What we want is the share of Hg replaced by Cd at which HgTe (wurtzite) has a mean nearest-neighbour distance of 2.8188 Å, give or take 0.0005 Å. To find it, we run PBEsol calculations in VASP. Our options for the calculation are 0, 16.7, 66.7, 83.3 and 100 %. Any answer has to be one of these.

We start at 100 % and get 2.8108 Å. Look at where we started: an end of the range, and the value was already too low. Only one direction is left, so we go to 83.3 %, which gives 2.8116 Å.

We moved toward the target but fell short. Continuing in the same direction to 66.7 % gives 2.8125 Å. The last step helped, but only partly, so we push on to 16.7 % and get 2.8187 Å. Here the result is inside the tolerance, and the search is done after four runs.